ZnHgS2 (P3m1): mean nearest-neighbour distance against biaxial strain in the (11-20) plane

The question is what biaxial strain in the (11-20) plane brings the mean nearest-neighbour distance of ZnHgS2 (P3m1) to 2.386 Å, give or take 0.001 Å. It is settled by PBEsol calculations in VASP. No setting other than -1, 0, +1 and +2 % can be run.

A first run is made at 0 %. It gives 2.378 Å. So far the result is too low. It is known that stretching a crystal usually moves its atoms apart. The search therefore moves to +2 %, which gives 2.395 Å.

Drawing a straight line through the last two results puts the target near +0.9 %. At +1 %, the nearest available, the value is 2.386 Å. This lies close enough to the target of 2.386 Å, and the search stops after three runs.

The runs so far, listed in the order in which they were carried out.

```
strain (%)	mean nearest-neighbour distance (Å)
0	2.378
2	2.395
1	2.386
```